In this part we want to find the strain along [11-20] under uniaxial stress at which the transverse strain of BN (P6_3/mmc) reaches −0.11 %, within 0.02 %. To answer this we ran calculations with rev-vdW-DF2 in VASP. The runs were limited to -2.4, -1.2, +1.2 and +2.4 %, so no other settings were available to us.

At −2.4 %, the result is 0.19 %.

Since a crystal that is stretched in one direction usually shrinks across it and our value was too high, it made sense to try +1.2 % next. That run gave −0.10 %. We stopped here, since this result is within the tolerance. In total the search took two runs.